## Finding a crystal with a given minimum direct gap among crystals of four elements

Among 11 crystals of four elements, which one has a minimum direct gap of 2.34 eV, within 0.20 eV? Calculations with r2SCAN-L in VASP 6.6.1 check one candidate at a time. Each candidate has a known formation energy from earlier calculations. See the table.

| candidate | structure | formation energy (eV/atom) |
|---|---|---|
| Ga2CdGeAs4 | I-42m | -0.260 |
| Mg2ScCuS4 | I-42m | -1.430 |
| LiAlC2O6 | R-3 | -2.034 |
| CsAlC2O6 | R-3 | -2.014 |
| Mg2InCuS4 | I-42m | -1.098 |
| AlAu2BSe4 | I-4 | -0.234 |
| Zr2HfSiC4 | P3m1 | -0.295 |
| Mg4CdSe3S2 | I-4m2 | -1.324 |
| KAlC2O6 | R-3 | -2.027 |
| Ga2CdSiAs4 | I-42m | -0.280 |
| RbAlC2O6 | R-3 | -2.019 |

Earlier results for crystals of four elements show that a higher formation energy mostly goes with a smaller minimum direct gap. We use this to choose.

The first candidate is Ga2CdGeAs4. Its minimum direct gap comes out as 0.20 eV.

Below the target. The next candidate, Mg2InCuS4, has a lower formation energy of -1.098 eV/atom. It gives 1.36 eV.

The last two results give a straight line. The target lies at a formation energy of about -1.806 eV/atom. Of the candidates left, CsAlC2O6 is closest (-2.014 eV/atom). It gives 5.08 eV.

Linear estimate for the formation energy: about -1.339 eV/atom. Nearest remaining candidate: Mg4CdSe3S2, with -1.324 eV/atom. Result: 2.45 eV.

This crystal fits. The search stops here.